We want to know the pressure for which the Young's modulus of ZnPt (P4/mmm) comes to 204.02 GPa within 2.00 GPa. Calculations with PBEsol, carried out in VASP, will tell us. The calculations in this exercise can only be run at the following settings: 0, 2.5, 5 and 7.5 GPa.

As a starting point we take 0 GPa, and the result is 198.42 GPa. Run one took an extreme setting and fell short. Settings on one side are all that is left. Trying 5 GPa gives 218.32 GPa.

A linear estimate from the last two runs puts the target at roughly 1.4 GPa. The nearest setting available is 2.5 GPa, which gives 208.51 GPa. At this point the search stops without success: the settings 0 GPa and 2.5 GPa are adjacent, their results bracket the target of 204.02 GPa, and both lie outside the tolerance. The nearest result belongs to 2.5 GPa and is 208.51 GPa. A straight line through the two points crosses the target near 1.4 GPa.

Taken together, the calculations above make up the following list of runs, given in chronological order.

```
pressure (GPa),Young's modulus (GPa)
0,198.42
5,218.32
2.5,208.51
```